Task: find which of 11 crystals of space group I-42m that contain oxygen has an effective electron mass of 0.28 mₑ, within 0.01 mₑ. Effective electron mass calculated one candidate at a time with PBEsol in VASP 6.6.1. Known values of band gap from previous calculations, per candidate:

```
candidate	band gap (eV)
BaHfGa2O6	2.62
Ta3NbGa4O16	2.09
BaCaSn2O6	1.62
CsYSn2O6	0.96
LiHf2SbO6	1.79
CsLuSn2O6	0.83
ScAgSn2O6	1.16
Sc2ZrPbO6	2.69
CaLi2SiO4	5.33
KNa2AsO4	3.54
SrCaSn2O6	2.04
```

For crystals of space group I-42m that contain oxygen, earlier results give a trend: where the band gap is larger, the effective electron mass is mostly larger. The choice of candidates follows this. CsLuSn2O6 first. Result 0.23 mₑ. Below target, so larger band gap next: CsYSn2O6, band gap 0.96 eV, gives 0.28 mₑ. Accepted as the crystal looked for. Total: two runs.